Using rigid-ion Morse in LAMMPS, we will search for the pressure at which the density of GeO2 (rutile) comes to 6.224 g/cm³, allowing a deviation of 0.009 g/cm³. In this tutorial, the only settings we can run are 0, 3, 6 and 9 GPa.

To begin, a run at 0 GPa yields 6.159 g/cm³. So far the value is too low. Since pressure raises the density, the next setting should lie on the side this points to, so we try 6 GPa. It gives 6.285 g/cm³. Using a straight line through the two latest results, the estimate is about 3.1 GPa. The closest setting we can use is 3 GPa, and it yields 6.223 g/cm³. We are now within the tolerance, which ends the search after three runs.